### Locating the biaxial strain in the (11-20) plane at which ZnSnO3 (R3c) reached the desired effective hole mass

In this section, the biaxial strain in the (11-20) plane was sought at which the effective hole mass of ZnSnO3 (R3c) reached 2.202 mₑ to within 0.006 mₑ. The runs were made with PBEsol in VASP. Calculations could be performed at -0.75, 0, +0.75 and +1.5 %, and at these settings alone.

The first run, at +1.5 %, gave 2.122 mₑ. A value that was too low came from the first run, which had used the outermost setting. This left settings on a single side, and the run with 0 % that came next gave 2.216 mₑ. The runs at 0 % and +1.5 % enclosed the target. The next setting, +0.75 %, was taken from between them and gave 2.201 mₑ. It fell within the tolerance, so the search stopped at this point. An interpolation between the runs placed a value of exactly 2.202 mₑ at about +0.700 %.